This part looks for a crystal among 9 crystals of space group P2 whose Debye temperature is 322 K, with a tolerance of 10 K. Candidates are calculated one after the other with PET-OMat-S, using UPET. The table below lists the known mean atomic mass for each of the candidates.

```
candidate   mean atomic mass (u)
MgZnMo2O8                     34
Fe2WMoO8                      43
Hf2WGeO8                      62
Si4GeSn3                      68
CdHgTeS                      118
Cd6TeSe3S2                    92
WMoSi4                        65
HfV2WO8                       49
ZrTiSi2Ge2                    57
```

Earlier results for crystals of space group P2 show that those with a higher mean atomic mass mostly have a lower value of the Debye temperature. This was used to guide the choice of candidates.

The search starts with ZrTiSi2Ge2, which gives 488 K. The result lies above the target, so Cd6TeSe3S2 is tried next, as its mean atomic mass is higher (92 u). It gives 205 K. A straight line through the two latest results points to a mean atomic mass near 78 u. The remaining candidate closest to this is Si4GeSn3 (68 u). The calculation yields 316 K. This is within the tolerance of the target, so this crystal is the one that was looked for.